At which strain along [0001] under uniaxial stress does the volume per atom of NbB2 (P6/mmm) reach 9.27 Å³, within 0.01 Å³? We answer this with r2SCAN calculations in the unnamed code. We can only run the calculations at -2, -1, 0, +1 and +2 %.

We start at −1 % and get 9.19 Å³. Because stretching a crystal usually gives it more volume and the current value is too low, the next setting to try is 0 %. This yields 9.23 Å³. Following a straight line through the two latest results, the target should lie near +1.0 %. The run at +1 %, the nearest setting, gives 9.28 Å³. That is within the tolerance, and the search ends after three runs.

The table below lists all runs described above, in the order in which they were made.

```
strain (%)  volume per atom (Å³)
−1                          9.19
0                           9.23
1                           9.28
```